The aim is to find, among 12 films with (11-20) faces, one with an electron affinity of 7.01 eV within 0.10 eV. Candidates are calculated one at a time with PBE in Quantum ESPRESSO 7.5.

The table below lists the band gap for each candidate, taken from earlier calculations.

```
candidate	crystal structure	film	band gap (eV)
Ga2AsN(11-20)	R3m	5.5 Å	0.335
AlInP2(11-20)	R3m	8.1 Å	1.508
GaInAsN(11-20)	R3m	3.7 Å	1.242
Cs2PdC2(11-20)	P-3m1	8.6 Å	0.813
MgCdTe2(11-20)	R3m	9.3 Å	1.864
AlGaB2N4(11-20)	P3m1	7.2 Å	2.131
LiBiO3(11-20)	R-3c	8.2 Å	0.173
ZnHg2SeS2(11-20)	P3m1	8.3 Å	1.007
Ge2SnTe2Se(11-20)	P3m1	6.3 Å	0.603
CaBe2CS(11-20)	P3m1	3.4 Å	1.114
Al4AsP3(11-20)	R3m	9.8 Å	0.936
AlIn2AsP2(11-20)	P3m1	10.4 Å	1.122
```

Earlier results for films with (11-20) faces show that those with a larger band gap mostly have a smaller electron affinity. This guides the choice of candidates.

The calculation for Al4AsP3(11-20), the first candidate, gives an electron affinity of 4.62 eV. As the value is below the target, LiBiO3(11-20) is tried next, having a smaller band gap (0.173 eV). It yields 7.03 eV. The target is met by LiBiO3(11-20), with a value of 7.03 eV.